At which strain along [100] under uniaxial stress does the volume per atom of Si9Ge (I-4m2) reach 20.58 Å³, within 0.02 Å³? This was determined by SevenNet-l3i5 calculations in SevenNet 0.13.0. Results can be obtained at -1.6, -0.8, 0, +0.8 and +1.6 %, but not at intermediate or further settings.

The search begins at 0 %, where the result is 20.74 Å³.

So far the value is too high. It is known that stretching a crystal usually gives it more volume. The search therefore continues with −1.6 %, and the result is 20.58 Å³.

This agrees with the target of 20.58 Å³ within the tolerance, and the search ends after two runs.